This section shows how to search a set of 12 crystals that contain zinc for a minimum direct gap of 2.8 eV, within 0.1 eV. The minimum direct gap of each candidate is calculated in turn with LDA in VASP 6.6.1.

Earlier calculations have already given the volume per atom of every candidate. These values are collected in the following table.

\begin{tabular}{lrr}
\hline
candidate & structure & volume per atom (Å³) \\
\hline
Cs2Zn3SN2 & P6/mmm & 27.2 \\
ZnCd3S4 & P-43m & 22.6 \\
Mg3ZnO4 & P4/mmm & 9.1 \\
Mg3ZnTe4 & P-43m & 31.1 \\
MgZn4S5 & R3m & 19.3 \\
Ca5ZnO6 & P-3m1 & 12.4 \\
TiZnTeO6 & Cm & 11.4 \\
ZnPbS2 & R3m & 24.7 \\
MgZn2S3 & P3m1 & 19.7 \\
CaZnO2 & P3m1 & 13.9 \\
Zn4SeS3 & P3m1 & 19.4 \\
K2Zn3TeN2 & P6/mmm & 24.0 \\
\hline
\end{tabular}

For crystals that contain zinc, earlier results suggest a simple rule: where the volume per atom is larger, the minimum direct gap is mostly smaller. We let this rule guide the search. To begin with, we calculate Cs2Zn3SN2 and find a minimum direct gap of 0.6 eV. The result lies below the target. We therefore turn to TiZnTeO6, which has a smaller volume per atom of 11.4 Å³, and obtain 2.0 eV. Because this is too low, the next run is for Mg3ZnO4, a crystal with a smaller volume per atom (9.1 Å³). It yields 3.8 eV. In summary, the search closes without a result. The results so far and the guiding rule point to a volume per atom between 9.1 Å³ and 11.4 Å³, but no untried candidate lies in that range. Across three runs, the closest value was 2.0 eV, obtained for TiZnTeO6.